Suppose we need InAg5SnSb (Pmm2) with a strain normal to the plane of 5.82 %, within 0.50 %. Which biaxial strain in the (001) plane achieves this? Calculations with PET-OMAD-S in UPET will tell. Calculations are available only at the following settings: -3, -1.5, +1.5 and +3 %.

To start, we try −1.5 %, which gives 2.55 %. Recall that a crystal that is stretched in a plane usually gets thinner across it. The value so far being too low, the next run takes −3 %, and the result is 5.58 %. That value lies close enough to the target of 5.82 %, and the search stops after two runs.